The pressure at which ZrTiN2 (P4/mmm) reaches a given volume per atom

The question here is what pressure brings the volume per atom of ZrTiN2 (P4/mmm) to 10.640 Å³, within 0.020 Å³. Runs with r2SCAN in VASP 6.6.1 are used to find it. The settings covered by the runs are 0, 2, 4 and 8 GPa. No other settings can be checked with this data.

At 0 GPa, the first calculation gives 10.952 Å³.

So far the value is too high. It is known that pressure lowers the volume per atom. This points to 4 GPa as the next setting, and the run there gives 10.796 Å³.

A linear estimate from the last two runs gives about 8.0 GPa. The next run is therefore at 8 GPa, the nearest available setting, and the result is 10.651 Å³.

This meets the target of 10.640 Å³ within the tolerance. The search took three runs in total.